### The pressure needed for a given volume per atom of Rb6BiAs (P4/mmm)

For Rb6BiAs (P4/mmm), the task is to find the pressure at which the volume per atom comes to 37.557 Å³, give or take 0.600 Å³. The runs were done with PET-OMat-S in UPET. Keep in mind that we can only run the calculations at 0, 1.5, 3, 4.5 and 6 GPa, so the answer has to be one of those settings.

Starting at 0 GPa, the value is 44.038 Å³. The current result is too high, and pressure lowers the volume per atom. Putting those two together, the next setting to try was 1.5 GPa. It gave 39.187 Å³. This is closer, but still short of the target. So I went on to 4.5 GPa, which gives 34.207 Å³. A straight line through the last two runs reaches the target at about 2.5 GPa. The nearest setting available is 3 GPa, which gives 36.289 Å³. Between 1.5 GPa and 3 GPa there is no setting left to try, and neither result is within the tolerance of the target. The target, 37.557 Å³, lies between them. The nearest result is that of 3 GPa, 36.289 Å³, and a linear interpolation puts the crossing at about 2.3 GPa.